The question is at which biaxial strain in the (001) plane the mean nearest-neighbour distance of Sr3ZrHf2O9 (P4/mmm) equals 2.20 Å, to within 0.01 Å. It is answered by r2SCAN calculations carried out in VASP. Runs are available only at the following settings: -3, -1.5, 0, +1.5 and +3 %.

Starting at 0 %, the result is 2.23 Å. As stretching a crystal usually moves its atoms apart, a value that is too high indicates on which side to continue. The next run uses −1.5 % and yields 2.20 Å. The result agrees with the target of 2.20 Å within the tolerance. The search is complete after two runs.